To find a minimum direct gap of 5.47 eV within 0.10 eV among 11 crystals that contain aluminium, the candidates are calculated one by one with PBE in VASP 6.6.1. The crystal structures used in these calculations had previously been relaxed with PBEsol.

The table below lists each candidate together with its mean atomic mass, which is known beforehand.

| candidate | structure | mean atomic mass (u) |
|---|---|---|
| LaYAl2O6 | I-42m | 38 |
| Al2GaInO6 | P-6m2 | 33 |
| AlIn4As2P3 | R3m | 73 |
| Sc2AlGaN4 | P4/mmm | 30 |
| Al2O3 | Ia-3 | 20 |
| Al2B3As5 | R3m | 46 |
| Al2InAsP2 | P3m1 | 51 |
| AlGaInAs3 | P3m1 | 73 |
| Ga3AlAs4 | Cm | 67 |
| La2LuAlO6 | Pm | 58 |
| AlGa3Sb4 | Cm | 90 |

For crystals that contain aluminium, earlier results indicate that the mean atomic mass and the minimum direct gap mostly move in opposite directions: a higher mean atomic mass tends to accompany a smaller value of minimum direct gap. The choice of candidates follows this.

For AlIn4As2P3, the first candidate, the calculation gives 0.43 eV. This result is too low, so the next candidate has a lower mean atomic mass: Al2O3, with 20 u. It gives 5.44 eV. This is the crystal that was looked for, and the search ends.